Using PET-OMat-S in UPET, I calculate the density of one candidate at a time until one of 17 crystals of three elements reaches 3.999 g/cm³, within 0.200 g/cm³.

The table below gives the mean atomic mass of each candidate, which is known in advance.

| candidate | mean atomic mass (u) |
|---|---|
| Fe3Ni3Se4 (Cm) | 65.9 |
| Mn3CuAs2 (P4mm) | 63.0 |
| CoNi2Sn (Heusler) | 73.8 |
| TaSbO5 (Pm) | 54.7 |
| Ba2AlSb (Amm2) | 105.9 |
| PbTiO3 (P4mm) | 60.6 |
| Ti2AlN3 (C2/m) | 27.5 |
| FeNiPd2 (P2/m) | 81.8 |
| Ti3NiSi8 (Pm-3m) | 35.6 |
| TaNbSe5 (I4mm) | 95.5 |
| Li2TlPb (Heusler) | 106.4 |
| Pr2CuO4 (I4/mmm) | 58.5 |
| Ga4AsN3 (Cm) | 49.5 |
| Y4InN5 (R-3m) | 54.0 |
| Sc4Al3N7 (Cm) | 25.6 |
| LaCu3Sn2 (P6/mmm) | 94.5 |
| HfV2O7 (Pa-3) | 39.2 |

I choose the next candidate using a trend from earlier results: in crystals of three elements, a higher mean atomic mass mostly comes with a higher density.

The first candidate is Pr2CuO4. Its density comes out as 6.829 g/cm³. To bring the value down, I go to a crystal with a lower mean atomic mass: Ti2AlN3 (27.5 u). It gives 4.896 g/cm³. That is too high, so I turn to a crystal with a lower mean atomic mass: Sc4Al3N7, whose mean atomic mass is 25.6 u. It gives 4.116 g/cm³. So this is the crystal the search was after, and I stop here.